We now ask at which shear strain between [001] and [100] the mean nearest-neighbour distance of Ga2In2Te3Se (Pmm2) reaches 2.891 Å, to within 0.003 Å, and we answer this with calculations using MACE-MPA-0 in MACE. We should keep in mind that runs are possible only at 0, +1.5, +3 and +4.5 %.

Starting at 0 %, we obtain 2.944 Å. The first run was made at one end of the range of settings, and its value came out too high. Only settings on one side of it are left to try, so we turn next to +1.5 %, which gives 2.930 Å. By a linear estimate from the last two runs, the target should lie at about +5.7 %. The run at +4.5 %, the nearest setting available, gives 2.889 Å. Since this is within the tolerance of the target, the search ends at this point.